# The biaxial strain in the (001) plane at which Y2O3 (Ia-3) attains a specified mean nearest-neighbour distance

This brief records a search for the biaxial strain in the (001) plane that brings the mean nearest-neighbour distance of Y2O3 (Ia-3) to 2.2741 Å, to within 0.0020 Å, using MACE-MPA-0 as implemented in MACE 0.3.16. Only the settings -1.2, 0, +1.2 and +2.4 % are accessible to the calculations.

The first run, at +2.4 %, gives 2.2963 Å.

At this stage the result is too high. It is known that stretching a crystal usually moves its atoms apart. The search therefore moves to 0 %, where the value is 2.2742 Å. This lies within the tolerance, and the search ends here.